Finding the biaxial strain in the (11-20) plane that gives MgHf2ZnO6 (R3) a wanted density

The question here concerns MgHf2ZnO6 (R3): what biaxial strain in the (11-20) plane brings its density to 8.00 g/cm³, give or take 0.01 g/cm³? Calculations with PBEsol, carried out in VASP 6.6.1, provide the answer. Runs can be made at -0.5, 0, +0.5 and +1 %, but not at values in between or beyond these.

The search opens with a run at 0 %, and the result is 7.96 g/cm³.
The result up to this point is too low. It is known that stretching a crystal usually lowers its density, so the setting has to be shifted accordingly, and with -0.5 % the calculation gives 8.00 g/cm³.
With this result inside the tolerance, the search stops, having taken two runs in total.